I looked for one of 11 crystals that contain tin with a minimum direct gap of 0.729 eV within 0.050 eV, calculating the candidates one by one with PBE+D3(BJ) in GPAW. From earlier calculations, the formation energy of each candidate is as follows:

| candidate | formation energy (eV/atom) |
|---|---|
| TiSn3Se6S2 (P3m1) | -0.5830 |
| SnO2 (P6_3mc) | -1.5724 |
| Sn3Se2S4 (P-1) | -0.4930 |
| MgSnO2 (Amm2) | -1.7290 |
| ZnSnS3 (R-3) | -0.5926 |
| GeSn3S8 (P2/m) | -0.4964 |
| SnS2 (I4/m) | -0.4415 |
| PtSn2S6 (P-3m1) | -0.5143 |
| TiSnF8 (Cmmm) | -2.8279 |
| MgSn2O3 (Cmc2_1) | -1.6469 |
| Hf2PtSnS8 (P2/m) | -1.1090 |

I chose candidates with one trend in mind: in earlier results for crystals that contain tin, those with a higher formation energy tend to have a smaller minimum direct gap.

The first candidate was SnS2, with a minimum direct gap of 0.202 eV. Too low, so I moved to a crystal with a lower formation energy, namely Hf2PtSnS8 (-1.1090 eV/atom), which gave 0.731 eV. So this is the crystal in question, and the search ended after two runs.